**Progress on finding the share of In replaced by Al that gives GaInP2 (Cm) the wanted density**

At what share of In replaced by Al does the density of GaInP2 (Cm) come to 3.2 g/cm³, within 0.1 g/cm³? To answer this, we ran calculations with PBEsol in the unnamed code at a sequence of settings. The calculations could only be carried out at 0, 33.3, 66.7 and 100 %, so the answer has to be read from these settings.

Our starting point was 0 %, where the calculation gave 4.5 g/cm³.

Since the first result was too high and had come from a setting at the edge of the range, every remaining candidate lay on a single side of it. The search moved to 33.3 %, and this run gave 4.1 g/cm³.

That step was in the right direction but fell short, and going on to 100 % gave 3.2 g/cm³.

Since this is within the tolerance, the search was complete.